The formation energy of 10 crystals of space group I4_1/amd that contain gallium is calculated one by one with PBEsol (VASP) until one reaches -0.536 eV/atom within 0.080 eV/atom. Listed below: candidates and mean atomic mass (known beforehand).

| candidate | mean atomic mass (u) |
|---|---|
| TaGaO4 | 52.44 |
| LiGaO2 | 27.17 |
| GaCuSe2 | 72.80 |
| ScGaN2 | 35.67 |
| GaAlN2 | 31.18 |
| Li3GaN2 | 19.76 |
| YGaN2 | 46.66 |
| GaCuTe2 | 97.12 |
| CaGa2 | 59.84 |
| Mn3GaCo4 | 58.78 |

Earlier results for crystals of space group I4_1/amd that contain gallium show that a higher mean atomic mass mostly goes with a higher formation energy. This guides the choice of candidates here.

Start with ScGaN2: -1.085 eV/atom.

This is too low, so the next candidate has a higher mean atomic mass: TaGaO4, with 52.44 u. It gives -2.439 eV/atom.

Away from the target with TaGaO4, contrary to what mean atomic mass suggested. Continuing the search. To bring the result up, GaCuTe2 is calculated next, with a higher mean atomic mass of 97.12 u. It gives -0.088 eV/atom.

Above target, so lower mean atomic mass next: GaCuSe2, mean atomic mass 72.80 u, gives -0.270 eV/atom.

Above target. The next candidate, CaGa2, has a lower mean atomic mass of 59.84 u and returns -0.499 eV/atom.

This is the crystal sought. Search closed.